To find a crystal among 11 crystals with the antifluorite structure with a maximum zone-centre phonon frequency without LO shift of 496.46 cm⁻¹ (within 10.00 cm⁻¹), candidates were calculated one after another at the SevenNet-l3i5 level using SevenNet 0.13.0.

From earlier calculations, the volume per atom is available for all candidates. These values are listed below.

| candidate | volume per atom (Å³) |
|---|---|
| Ta2Ni | 17.112 |
| Pt2Si | 15.776 |
| Li2O | 8.395 |
| Mg2Si | 21.444 |
| Ni2Si | 12.496 |
| V2Ni | 14.224 |
| Al2Mo | 19.181 |
| Ti2Ni | 16.498 |
| Co2Si | 12.050 |
| Na2Se | 26.734 |
| Li2Se | 18.565 |

Earlier results for crystals with the antifluorite structure show that those with a larger volume per atom mostly have a lower maximum zone-centre phonon frequency without LO shift. This guides the choice among the candidates.

1. A first calculation for Li2Se gives 335.59 cm⁻¹.
2. As the result is too low, Ni2Si was taken next because of its smaller volume per atom, 12.496 Å³, and it gives 335.45 cm⁻¹.
3. Contrary to the rule of thumb, the result for Ni2Si moved away from the target, which shows that the volume per atom alone does not determine the outcome. Since the result falls short of the target, we moved to a smaller volume per atom and calculated Li2O (8.395 Å³), obtaining 498.93 cm⁻¹.

As this value agrees with 496.46 cm⁻¹ within the tolerance, this is the crystal sought, and the search ends here.